Which biaxial strain in the (001) plane gives VWSi2Ge2 (P4/mmm) the volume per atom we want?

The task is to find the biaxial strain in the (001) plane at which VWSi2Ge2 (P4/mmm) has a volume per atom of 14.229 Å³, within 0.050 Å³. I use r2SCAN in VASP for the calculations. For this exercise, runs are possible at -2, -1, 0, +1 and +2 % only.

At 0 %, the first result is 13.864 Å³. The value so far is too low. Since stretching a crystal usually gives it more volume, I know which side to search on, and I try +2 % next. It gives 14.312 Å³. The runs at 0 % and +2 % lie on either side of the target. I pick +1 % between them and get 14.085 Å³. I have to stop without a setting that fits. +1 % and +2 % sit next to each other and bracket 14.229 Å³, but each result is outside the tolerance. Of the two, +2 % comes closest at 14.312 Å³. On a straight line between them, the target would be met at about +1.6 %.